At which biaxial strain in the (001) plane does the volume per atom of Si2Ge2Sn (Cm) reach 24.71 Å³, within 0.02 Å³? To answer this, we ran SevenNet-0 calculations in SevenNet 0.13.0. Runs exist for 0, +0.5, +1 and +1.5 % and for no other settings.

We start at 0 %, which gives 24.34 Å³. So far the result is too low. We know that stretching a crystal usually gives it more volume, so the search moves to +0.5 %. That run gives 24.46 Å³.

A linear estimate from the last two runs points to about +1.54 %. We use +1.5 %, the closest setting available, and get 24.70 Å³. It is within the tolerance, so the search is done after three runs.